# Which of the crystals that contain carbon has the wanted elastic constant C44

The question was which of 14 crystals that contain carbon had an elastic constant C44 of 40.59 GPa, within 7.00 GPa. We calculated the elastic constant C44 one candidate at a time, with PET-MAD-S 1.6 in UPET.

The table shows the volume per atom of the candidates, as found in earlier calculations.

```
candidate,structure,volume per atom (Å³)
Hf2Mo2CN3,P-6m2,11.1
SiSnC3,R3m,11.8
Zr2Nb2CN,P4mm,15.2
TiNbC,R3m,13.7
GeSnPb2C2,P3m1,21.6
LuB2C2,P4/mbm,9.8
Tl4C3,R-3m,19.5
Si3Sn4C,P3m1,24.7
Ga2CS,P3m1,16.0
Hf3Mo3C2N4,P3m1,11.2
VWCS,R3m,12.5
Si4GeSn3C8,R3m,12.7
HfTaSiC,R3m,14.6
LaRuC,P4/nmm,19.3
```

For crystals that contain carbon, earlier data linked volume per atom and elastic constant C44. A larger volume per atom mostly came with a lower elastic constant C44. That guided which candidate we tried. First came Zr2Nb2CN. Its elastic constant C44 was 81.40 GPa. Above the target. A crystal with a larger volume per atom was needed. We took LaRuC (19.3 Å³), which gave 31.84 GPa. Below the target. A crystal with a smaller volume per atom was needed. We took Ga2CS (16.0 Å³), which gave 36.86 GPa. This was the crystal we were looking for. The search stopped.